**Searching crystals that contain gallium for a chosen volume per atom**

This part looks for a crystal among 15 crystals that contain gallium whose volume per atom is 22.82 Å³, with a tolerance of 0.20 Å³. Candidates are calculated one after the other with GFN1-xTB, using tblite.

For every candidate, the mean atomic mass is already available, as shown below.

| candidate | structure | mean atomic mass (u) |
|---|---|---|
| GaAlAs2 | P1 | 62 |
| Al3Ga3AsP5 | P1 | 43 |
| Al2Ga2As2PN | Cm | 49 |
| GaAs | zinc blende | 72 |
| AlGa2InAs4 | P-4m2 | 73 |
| Ga4SbAs3 | Pm | 78 |
| AlGa3SbP3 | R3m | 56 |
| Al5GaP6 | Pmm2 | 33 |
| Al2GaInP4 | P-42m | 45 |
| YGa5N6 | Cm | 43 |
| AlGa2AsP2 | P3m1 | 51 |
| Al5GaAs6 | P-4m2 | 55 |
| Ga5InAs5N | P3m1 | 71 |
| AlGaInP3 | C222_1 | 51 |
| Al5GaAs3P3 | Cm | 44 |

Earlier results for crystals that contain gallium show that those with a higher mean atomic mass mostly also have a larger volume per atom. This was used to guide the choice of candidates. The first calculation is for Ga4SbAs3 and gives 25.29 Å³. This is too high, so the next candidate has a lower mean atomic mass: GaAlAs2, with 62 u. It gives 22.80 Å³. The result is within the tolerance, which means this crystal is the answer, found after two runs.